A target minimum direct gap among crystals that contain lutetium

Which of 10 crystals that contain lutetium has a minimum direct gap of 1.39 eV, within 0.09 eV? Candidates are calculated one at a time, using LDA in VASP 6.6.1. Before these calculations, each structure was relaxed with r2SCAN. For every candidate, the mean atomic mass is already known:

```
candidate          mean atomic mass (u)
LuYAl2O6 (Imm2)                      41
Lu2Ti2O7 (Fd-3m)                     51
LuCN (C2/m)                          67
LuTa3O9 (Pnma)                       66
LuNbO4 (P-4m2)                       55
La2Lu2Y2O9 (P3m1)                    63
LaLuSc2O6 (I-42m)                    50
Lu3NbO7 (Pnma)                       66
LuYIn2O6 (Imm2)                      59
LuCuSeS (I4_1md)                     87
```

The choice is guided by earlier results for crystals that contain lutetium. There, a higher mean atomic mass usually means a smaller minimum direct gap.

The first candidate is LuNbO4. Its minimum direct gap comes out at 1.94 eV. The result exceeds the target. So the search moves to a higher mean atomic mass, picking La2Lu2Y2O9 (63 u). The result is 3.61 eV. The rule of thumb fails for La2Lu2Y2O9. The result moved away from the target. The mean atomic mass is only a partial guide. To bring the value down, a crystal with a higher mean atomic mass is needed. LuCN, with a mean atomic mass of 67 u, gives 1.34 eV. This is the crystal sought. The search ends after three runs.